### Choice of biaxial strain in the (001) plane for a target mean nearest-neighbour distance in BaTiO3 (cubic perovskite)

The question is which biaxial strain in the (001) plane gives BaTiO3 (cubic perovskite) a mean nearest-neighbour distance of 2.165 Å, allowing a deviation of 0.001 Å. I answer it with GPAW 26.7.0, at the PBE level. Calculations can be done at -1.2, 0, +1.2 and +2.4 % and at no other settings.

A first calculation at 0 % yields 2.182 Å.

The value so far is too high. Since stretching a crystal usually moves its atoms apart, I move to -1.2 %, which gives 2.165 Å. With this value inside the tolerance, the search is complete after two runs.